# Selecting from single layers by electron affinity

The aim is to find, among 11 single layers, a crystal whose electron affinity is 3.95 eV within 0.07 eV. Each candidate is calculated in turn with rSCAN in VASP 6.6.1. Geometries come from a prior relaxation with r2SCAN. Earlier calculations give the band gap of each candidate, as listed below.

\begin{tabular}{lr}
\hline
candidate & band gap (eV) \\
\hline
BiBrO & 2.826 \\
BiSbBr2O2 & 2.100 \\
ZrSn2Se6 & 0.611 \\
ScTeCl & 2.308 \\
Bi2Sb4Se9 & 0.752 \\
Bi2Sb4Te9 & 0.905 \\
SbBrO & 2.019 \\
ZrSn2Se5S & 0.703 \\
BiTeCl & 2.134 \\
ZnPbCl6 & 2.112 \\
ZnSiCl6 & 4.376 \\
\hline
\end{tabular}

Earlier results for single layers link band gap and electron affinity: where the band gap is larger, the electron affinity is mostly smaller. This rule guides the search.

ScTeCl comes first. Its electron affinity is 4.97 eV. The result is too high. Next is ZnSiCl6, whose band gap is larger at 4.376 eV, and it gives 3.57 eV. Since the value is too low, BiBrO follows, with its smaller band gap of 2.826 eV. The result is 4.82 eV. After three runs, the search ends without a match. The results and the search rule point to a band gap between 2.826 eV and 4.376 eV, and none of the remaining untried candidates lies in that range. The closest was ZnSiCl6, with 3.57 eV.